Which of 9 crystals of space group I-42m has a mean nearest-neighbour distance of 2.8460 Å, within 0.0300 Å? We calculate the mean nearest-neighbour distance for one candidate at a time. Each run uses LDA in CP2K 2026.2. We already have the mean atomic mass of each candidate. The table shows these values.

```
candidate,mean atomic mass (u)
K3VO4,29
GaIn3S4,68
CdAg2GeTe4,114
RbAg2SbTe4,117
GaIn3Te4,116
TiAl2PbO6,41
GaIn3Se4,91
AlIn3Se4,86
YAlIn2N4,50
```

Earlier data on crystals of space group I-42m help here. In these, the mean nearest-neighbour distance is mostly larger where the mean atomic mass is higher. This tells us which candidate to try. The first candidate is GaIn3Se4. Its mean nearest-neighbour distance comes out as 2.6536 Å. The last result is too low. We therefore try CdAg2GeTe4, whose mean atomic mass of 114 u is higher. This gives 2.6658 Å. The result is below the target. The next candidate should have a higher mean atomic mass. We take RbAg2SbTe4, whose mean atomic mass is 117 u. It gives 2.8541 Å. The result is close enough to the target. This crystal is the answer.